### Finding the pressure that gives Sr2HfSnO6 (P4/mmm) a target density

At which pressure does the density of Sr2HfSnO6 (P4/mmm) reach 6.892 g/cm³, within 0.009 g/cm³? Calculations with PBE in GPAW answer this. Only the settings 0, 1.5, 3 and 4.5 GPa are available for runs.

Starting at 0 GPa, the result is 6.703 g/cm³. It is known that pressure raises the density. As the value so far is too low, 1.5 GPa is chosen next and yields 6.767 g/cm³. The linear estimate from the last two runs is about 4.4 GPa. The next run uses the nearest available setting, 4.5 GPa, and gives 6.889 g/cm³. This meets the target 6.892 g/cm³ within the tolerance. The search ends here, after three runs.